How to search crystals that contain tin for a target Fermi velocity

Our goal is a crystal with a Fermi velocity of 10.2 ×10⁵ m/s, within 0.3 ×10⁵ m/s, chosen from 12 crystals that contain tin. The calculations use r2SCAN in the unnamed code, and we run them for one candidate at a time.

For each candidate, the volume per atom is already known from earlier calculations. The table that follows lists them.

```json
[
  {"candidate": "Zr3Sn (I4/mmm)", "volume per atom (Å³)": 22.58},
  {"candidate": "AuPdSn2 (P-3m1)", "volume per atom (Å³)": 21.30},
  {"candidate": "InSn (NiAs type)", "volume per atom (Å³)": 28.96},
  {"candidate": "MgAgSn (half-Heusler)", "volume per atom (Å³)": 22.67},
  {"candidate": "SnC (WC type)", "volume per atom (Å³)": 14.41},
  {"candidate": "NiAuPdSn (P3m1)", "volume per atom (Å³)": 18.09},
  {"candidate": "Ni2AuSn (P4/mmm)", "volume per atom (Å³)": 14.45},
  {"candidate": "AuPdSnSb (P3m1)", "volume per atom (Å³)": 21.78},
  {"candidate": "Ge3Sn (Cmmm)", "volume per atom (Å³)": 21.48},
  {"candidate": "InSn (C2/m)", "volume per atom (Å³)": 26.88},
  {"candidate": "NiPd2Sn (Heusler)", "volume per atom (Å³)": 15.03},
  {"candidate": "Sn2C (antifluorite)", "volume per atom (Å³)": 20.96}
]
```

Earlier calculations on crystals that contain tin show a trend that guides our choice: crystals of this kind with a larger volume per atom mostly have a higher Fermi velocity. First we take AuPdSnSb, for which the Fermi velocity is 9.0 ×10⁵ m/s. Since the value is too low, a crystal with a larger volume per atom is chosen next. This is MgAgSn, with 22.67 Å³, and it gives 10.2 ×10⁵ m/s. This lies close enough to 10.2 ×10⁵ m/s, so the search ends with this crystal after two runs.